**Adjustment of the band gap of GaAlAs2 (P3m1) by pressure**

At which pressure does the band gap of GaAlAs2 (P3m1) come to 1.25 eV, to within 0.01 eV? Calculations with MS2 in GPAW are used to answer this. The structural parameters on which these values rest were obtained in an earlier relaxation with PBE. Calculations are available only at the following settings: 0, 0.5, 1, 1.5 and 2 GPa.

A first calculation at 0 GPa returns 1.23 eV.

At the extreme setting used first, the value was too low. This leaves only the settings on one side to be tried. The run at 0.5 GPa gives 1.28 eV.

The search ends without a setting that satisfies the tolerance. The results for 0 GPa and 0.5 GPa, which are adjacent among the available settings, bracket the target of 1.25 eV, yet both fall outside the tolerance. The nearest result is 1.23 eV, at 0 GPa. A straight line between the two points meets the target at approximately 0.20 GPa.